# What biaxial strain in the (100) plane gives Mg2CdO3 (C2/m) the wanted strain normal to the plane

Question: at which biaxial strain in the (100) plane does the strain normal to the plane of Mg2CdO3 (C2/m) reach -0.747 %, within 0.100 %? I answer it with LDA calculations in SIESTA 5.4.2. My calculations are restricted to -1.5, -0.75, +0.75 and +1.5 %, so the answer has to come from those runs.

At +0.75 % the first run gives -0.536 %.

The value so far is too high. Since a crystal that is stretched in a plane usually gets thinner across it, I moved to +1.5 %, which gives -1.038 %.

Search finished with no setting inside the tolerance. +0.75 % and +1.5 % sit next to each other and their results enclose -0.747 %. The better of the two is +0.75 %, giving -0.536 %. A straight line through both results crosses -0.747 % at about +1.07 %.